### Searching crystals of space group I4/m for a wanted density

I want to find which of 11 crystals of space group I4/m has a density of 4.581 g/cm³, within 0.200 g/cm³. I calculate the density one candidate at a time with PET-MAD-S 1.6 in UPET.

The candidates and their mean atomic masses, which are already known:

```
candidate  mean atomic mass (u)
Sr2ZrTiO6                 41.03
Sr2ZrSnO6                 48.12
V4N5                      30.42
Sc5PN4                    31.18
ScAg4                     95.29
YIn4N5                    61.82
Nb5Te4                   108.33
Ca2ZnWO6                  42.54
Ta4N5                     88.20
Ba2CaWS6                  69.09
Sc2ZnSiO6                 27.94
```

I rely on a trend seen in earlier results for crystals of space group I4/m: those with a higher mean atomic mass mostly have a higher density.

The first candidate is V4N5, and its density comes out as 5.605 g/cm³.

That is too high, so I take a crystal with a lower mean atomic mass: Sc2ZnSiO6, with 27.94 u. It gives 4.777 g/cm³.

This is the crystal I was looking for.